Using SevenNet-l3i5+D3(BJ) in SevenNet, the volume per atom of 11 crystals of three elements is calculated one candidate at a time until one lies within 0.4 Å³ of 16.2 Å³. Each candidate's mean atomic mass is known beforehand and is given here.

| candidate | mean atomic mass (u) |
|---|---|
| YAgF4 (R-3m) | 45.5 |
| BaPbO3 (I4/mcm) | 78.5 |
| ZrSn3S8 (C2/m) | 58.7 |
| TiGe3O8 (C2/m) | 32.8 |
| Mo4Se7S (P3m1) | 80.7 |
| Ga4Se3S (Cm) | 68.5 |
| AgAsO2 (C2) | 53.7 |
| BaTiO3 (cubic perovskite) | 46.6 |
| YInN2 (C2/m) | 57.9 |
| AlIn3N4 (Pm) | 53.4 |
| KMgF3 (cubic perovskite) | 24.1 |

Earlier results for crystals of three elements show that those with a higher mean atomic mass mostly have a larger volume per atom. This trend guides the choice of candidates.

We start with BaTiO3, which gives 12.9 Å³.

Being below the target, this calls for a higher mean atomic mass. ZrSn3S8, at 58.7 u, gives 22.2 Å³.

A linear estimate from the last two results places the target near a mean atomic mass of 50.9 u. The closest remaining candidate is AlIn3N4, at 53.4 u, with 14.3 Å³.

From a straight line through the two latest results, the target corresponds to a mean atomic mass of roughly 54.7 u. Among the remaining crystals, AgAsO2 (53.7 u) is closest. Its result is 16.2 Å³.

This crystal meets the target of 16.2 Å³ within the tolerance, and the search stops.